Here we have 10 crystals that contain zinc, and we look for one with a band gap of 1.09 eV, within 0.09 eV. The band gap is calculated for one candidate at a time with LDA in CP2K.

We already have the mean atomic mass for all candidates, as listed here:

| candidate | mean atomic mass (u) |
|---|---|
| ZnCd5S6 (P31m) | 68.32 |
| Zn2TeS (P-4m2) | 72.60 |
| ZnTe (wurtzite) | 96.49 |
| MgZn2SnO4 (Cm) | 42.22 |
| Zn3Te2Se (C2/m) | 88.39 |
| Mg3ZnS4 (P-43m) | 33.32 |
| ZnCd3S4 (P3m1) | 66.36 |
| MgZn2Al2Si3N8 (Pm) | 25.33 |
| ZnHgTeS (Pmm2) | 106.41 |
| MgZnNi (Imma) | 49.46 |

Earlier results tell us something useful about crystals that contain zinc: when the mean atomic mass is higher, the band gap is mostly smaller. This guides which candidate we pick.

We begin with MgZn2Al2Si3N8, and the result is 2.36 eV. To bring the value down, we go to a crystal with a higher mean atomic mass: ZnCd5S6, at 68.32 u. This gives 1.04 eV. This crystal meets the target of 1.09 eV, so no more candidates need to be checked. In total the search took two runs.